The question is which of 16 crystals of space group P3m1 has a density of states near the Fermi level of 0.34 states/eV per atom, within 0.02 states/eV per atom. It is answered by calculating the density of states near the Fermi level of the candidates one by one, with LDA in GPAW. For the relaxation of the crystal structures, which was done before these calculations, rev-vdW-DF2 had been used.

Before the search is started, the mean atomic mass is known for every candidate, as shown below.

\begin{tabular}{lr}
\hline
candidate & mean atomic mass (u) \\
\hline
VPtSe2S2 & 78.01 \\
WSnTe2S2 & 103.64 \\
WSnSe4 & 103.07 \\
HfReTe4 & 145.85 \\
NbSi3SnC3 & 41.49 \\
Al2Ga2AsN3 & 38.79 \\
WSnTe4 & 135.49 \\
WSnS4 & 71.80 \\
ScGe2SbO5 & 43.55 \\
MoSnTe4 & 120.84 \\
MoSnTe2S2 & 89.00 \\
Sn2Te2SeS & 100.61 \\
Al2B2AsN3 & 24.07 \\
Ge2SnPb2C & 115.06 \\
TiPbSe2S2 & 79.52 \\
Si4GeC3 & 27.63 \\
\hline
\end{tabular}

For crystals of space group P3m1, the mean atomic mass and the density of states near the Fermi level have mostly risen together in earlier results: a higher mean atomic mass went with a higher density of states near the Fermi level. The next candidate is chosen on this basis. First, Si4GeC3 is calculated, and a value of 0.23 states/eV per atom is found. The result lies below the target. For this reason ScGe2SbO5 is taken next, as its mean atomic mass is higher (43.55 u). A value of 0.24 states/eV per atom is obtained. The value is too low. The next candidate is therefore WSnS4, whose mean atomic mass of 71.80 u is higher, and 0.23 states/eV per atom is found for it. The result for WSnS4 has moved away from the target, against the rule of thumb. So mean atomic mass is not all that counts, and the search is continued. A higher mean atomic mass should bring the value up, so Sn2Te2SeS is chosen, with 100.61 u. Its result is 0.56 states/eV per atom. A straight line through the last two results puts the target at a mean atomic mass of about 81.40 u. Of the remaining candidates, TiPbSe2S2 comes nearest, with 79.52 u, and gives 0.33 states/eV per atom. This crystal is therefore the one that was looked for, and the search is complete.